One candidate at a time, the mean nearest-neighbour distance is calculated with r2SCAN+D3(BJ) in VASP until one of 13 crystals of space group P3m1 gives 2.604 Å within 0.020 Å. Known in advance for all candidates: the mean atomic mass.

| candidate | mean atomic mass (u) |
|---|---|
| PtSnSe4 | 105 |
| Sn5Se3S7 | 70 |
| Ta3MoSeS7 | 79 |
| GaBi5Te5Se4 | 138 |
| AlB3P2N2 | 19 |
| Zr2TeSe3 | 91 |
| InBP2 | 47 |
| In4SeS3 | 79 |
| Nb3MoSeS7 | 57 |
| TiWSeS3 | 68 |
| Ga4Te2SeS | 81 |
| TiSnSe2S2 | 65 |
| Ga4TeSeS2 | 69 |

Guide for the search: in crystals of space group P3m1, earlier results pair a higher mean atomic mass mostly with a larger mean nearest-neighbour distance.

Starting with AlB3P2N2, the mean nearest-neighbour distance comes out as 1.841 Å. A higher mean atomic mass should raise the result. Candidate PtSnSe4 (105 u) gives 2.608 Å. The target was 2.604 Å, and this crystal meets it. Search stopped after two runs.